# The share of Ga replaced by Al needed for a given band gap of GaInN2 (P3m1)

For GaInN2 (P3m1), the question is which share of Ga replaced by Al gives a band gap of 1.4 eV, with a tolerance of 0.1 eV. The runs use HSEsol in the unnamed plane-wave code. Before these calculations, the structures were relaxed with a different method, PBEsol. Calculations are available only at 0, 33.3, 66.7 and 100 %.

The calculation at 66.7 %, the first in the series, gives 1.9 eV. The result lies above the target. Since one run cannot show the direction, a second one is made at 0 %. It yields 1.4 eV. That is close enough to the target of 1.4 eV, and the search stops here.